I searched 15 crystals of three elements for a longitudinal speed of sound of 3.3 km/s, allowing 0.2 km/s. The calculations were made with PBEsol in GPAW, one candidate after another. The table below lists the mean nearest-neighbour distance of each candidate, as known from earlier calculations.

```
candidate                  mean nearest-neighbour distance (Å)
KAgCl2 (P-3m1)                                          2.8333
TiAl5Co (P4/mmm)                                        2.5132
CdCS3 (R-3c)                                            1.8989
Sc4As3P (Pm-3m)                                         2.6869
MgGeN2 (R3m)                                            1.8843
Al3SbAs2 (P3m1)                                         2.4931
LiMg2Pt (Heusler)                                       2.7603
Al2PN (P3m1)                                            2.0290
AlInO3 (Cc)                                             1.8335
RbPbI3 (cubic perovskite)                               3.3845
AlGa2Sb3 (I-4m2)                                        2.6509
SiCO4 (I4_1md)                                          1.4165
Sc3InC (Pm-3m)                                          2.4359
TaNbC2 (P-6)                                            2.1558
CdSnSb2 (I-42d)                                         2.7956
```

Among crystals of three elements, a larger mean nearest-neighbour distance has mostly gone together with a lower longitudinal speed of sound in earlier results, and this guided the search.

The first candidate was CdCS3, for which the longitudinal speed of sound came out as 4.6 km/s. Since this exceeds the target, I turned to a crystal with a larger mean nearest-neighbour distance, namely TaNbC2 (2.1558 Å), and obtained 6.1 km/s. The value for TaNbC2 departed from the target rather than approaching it. The mean nearest-neighbour distance therefore cannot be all that matters, but the search continued. As the value was too high, I moved to KAgCl2, whose mean nearest-neighbour distance of 2.8333 Å is larger. It gave 3.4 km/s. This crystal is therefore the one sought, found after three runs.